The task is to find which of 9 crystals of space group C2/m has a band gap of 1.693 eV, within 0.200 eV. The band gap is calculated for one candidate at a time with SCAN in GPAW. These calculations start from structures relaxed with another method, PBEsol. The mean atomic mass of each candidate is already known and is listed below.

```
candidate,mean atomic mass (u)
Zn13Fe,64.70
ZrHfSi2Ge4O16,36.35
Zr3Ti2O10,35.29
ScInCu2O4,43.86
In2Si2O7,36.16
NbGaO4,37.77
ZrTa2Ga9,90.05
SiGe7,67.06
NbAlO4,30.65
```

The choice of candidate follows a trend from earlier results for crystals of space group C2/m: where the mean atomic mass is higher, the band gap is mostly smaller. Calculation of ZrTa2Ga9 comes first and gives 0.000 eV. With the value too low, Zn13Fe follows, with a lower mean atomic mass of 64.70 u. It yields 0.000 eV. Too low. The next candidate, ScInCu2O4, has a lower mean atomic mass of 43.86 u and gives 1.461 eV. Drawing a straight line through the last two results places the target near a mean atomic mass of 40.55 u. Next is NbGaO4 (37.77 u), which gives 4.140 eV. Result of the search: no match. Over four runs, the computed values together with the search rule have placed the expected mean atomic mass between 37.77 u and 43.86 u, and no untried candidate is in that range. The closest value obtained is 1.461 eV for ScInCu2O4.